The pressure is sought at which ScInSeO2 (P2/m) has a lattice parameter a of 3.9979 Å, to within 0.0200 Å. The lattice parameter a is calculated with AM05 using SIESTA 5.4.2. Runs can be performed at 0, 5, 10, 15 and 20 GPa, and at no other setting.

The search starts at 0 GPa, with a result of 4.2560 Å. It is known that pressure usually shortens the lattice parameters. As the value was too high, the search moved to 10 GPa, and the result was 4.0614 Å. The linear estimate from the last two runs is about 13.3 GPa. The run is made at 15 GPa, the nearest available setting, and gives 3.9942 Å. This meets the target within the tolerance. In total, three runs were needed.